Search over 12 point defects in crystals that contain caesium for a maximum gap near the Fermi level of 3.30 eV, within 0.20 eV. Method: PBEsol. Program: GPAW 26.7.0. One candidate per run. The table below gives the change in volume per atom of every candidate. These values come from earlier calculations.

| candidate | crystal structure | defect | change in volume (%) |
|---|---|---|---|
| CsBC7 | Amm2 | 3.57% P | 3.4 |
| CsCdF3 | cubic perovskite | 14.3% Al | -1.1 |
| CsCdAs3O6 | R3 | 8.33% F | 8.5 |
| CsRbInAgBr6 | F-43m | Mg-doped, cell of 40 atoms | 0.5 |
| Cs2SiF6 | Fm-3m | B-doped, cell of 36 atoms | -1.1 |
| Cs2AgBiF6 | Fm-3m | Pb-doped, cell of 40 atoms | 3.4 |
| Cs2SiAs2 | Ibam | 12.5% Sn | 3.2 |
| Cs2LiInCl4 | P4mm | S-doped, cell of 32 atoms | -0.1 |
| Cs2SnI6 | Fm-3m | In-doped, cell of 36 atoms | -0.1 |
| Cs2AgAuCl6 | I4/mmm | I-doped, cell of 30 atoms | 2.8 |
| CsReO4 | I4_1/amd | Mo-doped, cell of 24 atoms | 0.2 |
| Cs2NaAlCl6 | Fm-3m | Li-doped, cell of 40 atoms | -1.6 |

For point defects in crystals that contain caesium, earlier results indicate that the maximum gap near the Fermi level is mostly smaller where the change in volume per atom is larger. The search uses this to decide which candidate to try. Starting with Cs2SiAs2 with 12.5% Sn gives a maximum gap near the Fermi level of 0.61 eV. This is too low. The next candidate is CsCdF3 with 14.3% Al, whose change in volume per atom is smaller, at -1.1 %. It gives 3.16 eV. This is the one that was looked for, with the target of 3.30 eV met.